We ask which of 13 films with (110) faces has a surface energy of 0.52 J/m², within 0.07 J/m², and calculate the surface energy one candidate at a time with LDA in the unnamed plane-wave code.

The table below lists the mean nearest-neighbour distance of every candidate from earlier calculations.

```json
[
  {"candidate": "PbS(110)", "crystal structure": "rock salt", "film": "18.8 Å", "mean nearest-neighbour distance (Å)": 2.8190},
  {"candidate": "NiCu2(110)", "crystal structure": "fluorite", "film": "11.3 Å", "mean nearest-neighbour distance (Å)": 2.2935},
  {"candidate": "PbTe(110)", "crystal structure": "rock salt", "film": "18.1 Å", "mean nearest-neighbour distance (Å)": 3.0590},
  {"candidate": "RuSi(110)", "crystal structure": "CsCl type", "film": "6.1 Å", "mean nearest-neighbour distance (Å)": 2.4675},
  {"candidate": "AlN(110)", "crystal structure": "zinc blende", "film": "4.6 Å", "mean nearest-neighbour distance (Å)": 1.8075},
  {"candidate": "Pt2SiGe(110)", "crystal structure": "Pmc2_1", "film": "9.3 Å", "mean nearest-neighbour distance (Å)": 2.4217},
  {"candidate": "MgV2O6(110)", "crystal structure": "C2/m", "film": "9.6 Å", "mean nearest-neighbour distance (Å)": 1.7282},
  {"candidate": "NiPtSi2(110)", "crystal structure": "Pmc2_1", "film": "8.8 Å", "mean nearest-neighbour distance (Å)": 2.2782},
  {"candidate": "InSb(110)", "crystal structure": "zinc blende", "film": "9.1 Å", "mean nearest-neighbour distance (Å)": 2.7818},
  {"candidate": "MnZnS2(110)", "crystal structure": "P4/mmm", "film": "7.3 Å", "mean nearest-neighbour distance (Å)": 2.4175},
  {"candidate": "Au(110)", "crystal structure": "fcc", "film": "5.7 Å", "mean nearest-neighbour distance (Å)": 2.7367},
  {"candidate": "K3Sb(110)", "crystal structure": "Fm-3m", "film": "17.4 Å", "mean nearest-neighbour distance (Å)": 3.4341},
  {"candidate": "CaF2(110)", "crystal structure": "fluorite", "film": "15.1 Å", "mean nearest-neighbour distance (Å)": 2.2672}
]
```

The search draws on earlier results for films with (110) faces, in which the surface energy is mostly lower where the mean nearest-neighbour distance is larger.

The search starts with Au(110) and yields 1.40 J/m². Since the value lies above the target, we choose a larger mean nearest-neighbour distance and calculate K3Sb(110) (3.4341 Å), which gives 0.31 J/m². Since the value lies below the target, we choose a smaller mean nearest-neighbour distance and calculate PbTe(110) (3.0590 Å), which gives 0.44 J/m². From a linear estimate, the target lies at a mean nearest-neighbour distance of about 2.8282 Å. Among the candidates left, PbS(110) is closest with 2.8190 Å, giving 0.57 J/m². With this result the search finds its crystal and stops after four runs.